The question here is at which biaxial strain in the (001) plane the band gap of HfSnO4 (Cmmm) reaches 1.88 eV, within 0.01 eV, and we answer it with PBE calculations in CP2K 2026.2. What we have to work with is a fixed set of settings, namely -1, -0.5, 0, +0.5 and +1 %.

The first run is at −1 %, and it comes out at 2.04 eV. The first run lay at the limit of the available settings, and its value is too high. Of the settings left, 0 % is taken next. The result is 1.96 eV. The linear estimate from the last two runs is about +1.00 %. We take +1 %, as close as we can get, which gives 1.88 eV. This lands close enough to 1.88 eV, so we are done after three runs.

To keep track of everything, the table below collects every run described above, in the order it was made.

```
strain (%)  band gap (eV)
−1                   2.04
0                    1.96
1                    1.88
```